Calculations with PBEsol+D3 in GPAW are used to find the biaxial strain in the (001) plane at which the minimum direct gap of GaP (zinc blende) equals 1.39 eV within 0.02 eV. Before these calculations, all structures had been relaxed with PBE. The available settings are -1.2, 0, +1.2 and +2.4 %. No other setting can be run.

At 0 %, the first calculation gives 1.57 eV. The value is too high. One run gives no direction, so the next run is at -1.2 %, giving 1.65 eV. Drawing a straight line through the last two results puts the target near +2.7 %. The run at +2.4 %, the nearest setting, gives 1.18 eV. A straight line through the last two runs reaches the target at about +0.8 %. The nearest available setting, +1.2 %, gives 1.38 eV. This is within the tolerance. The search is complete after four runs.

For reference, the runs described so far are listed below in the order of their execution.

```
strain (%),minimum direct gap (eV)
0,1.57
-1.2,1.65
2.4,1.18
1.2,1.38
```